## Finding the biaxial strain in the (001) plane that gives AsTe (rock salt) a set strain normal to the plane

At which biaxial strain in the (001) plane does AsTe (rock salt) reach a strain normal to the plane of -0.212 %, within 0.040 %? revTPSS calculations in VASP 6.6.1 answer this. The calculations can be run at -1, -0.5, +0.5 and +1 % and at no other setting.

The run at -1 % comes out at 0.476 %. The value is too high. Since a crystal that is stretched in a plane usually gets thinner across it, the next setting is -0.5 %, which gives 0.214 %. Drawing a straight line through the last two results gives roughly +0.31 %. The closest setting, +0.5 %, yields -0.185 %. This matches -0.212 % within the tolerance. The search ends after three runs.